Aim: find the thickness of a film with (11-20) faces at which Li4SeS (R-3m) has an ionisation energy of 5.164 eV (tolerance 0.005 eV). Method: PBE, run in GPAW. The available settings are 4.2, 6.2, 8.3 and 10.4 Å. No runs are possible between or beyond them.

First run at 6.2 Å: 5.239 eV.
Result above target, direction not yet known. A further run at 4.2 Å gives 5.167 eV.
Inside the tolerance, so search finished. Total: two runs.